## Screening crystals that contain aluminium for a set value of electron mean free path at 300 K

The search concerns 10 crystals that contain aluminium. The aim is to find one with an electron mean free path at 300 K of 11.6 nm ± 0.6 nm, calculating the candidates one at a time with PBEsol in the unnamed plane-wave code. The table lists the Drude plasma energy of each candidate, taken from earlier calculations.

```json
[
  {"candidate": "Ta2AlCu", "structure": "P4/mmm", "Drude plasma energy (eV)": 4.888},
  {"candidate": "Al3Cu", "structure": "Cmmm", "Drude plasma energy (eV)": 9.664},
  {"candidate": "Al2CoRu", "structure": "Heusler", "Drude plasma energy (eV)": 5.673},
  {"candidate": "Zr2AlSi2", "structure": "Immm", "Drude plasma energy (eV)": 4.182},
  {"candidate": "Al4Co", "structure": "I4/m", "Drude plasma energy (eV)": 5.120},
  {"candidate": "NbAlC", "structure": "R3m", "Drude plasma energy (eV)": 3.838},
  {"candidate": "Al2CuRu", "structure": "P4/mmm", "Drude plasma energy (eV)": 5.609},
  {"candidate": "AlRh2Mo", "structure": "P4/mmm", "Drude plasma energy (eV)": 5.204},
  {"candidate": "LaAl4", "structure": "I4/mmm", "Drude plasma energy (eV)": 5.135},
  {"candidate": "Al3AuRu2", "structure": "P4/mmm", "Drude plasma energy (eV)": 5.181}
]
```

Previous results for crystals that contain aluminium relate the two properties. Those with a higher Drude plasma energy mostly have a longer electron mean free path at 300 K, and this directs the choice.

1. Starting with Al3AuRu2, the result is 27.2 nm.
2. The value lies above the target. Next comes NbAlC, which has a lower Drude plasma energy, namely 3.838 eV, and gives 12.0 nm.

The result matches the target of 11.6 nm within the tolerance. This crystal is the one looked for.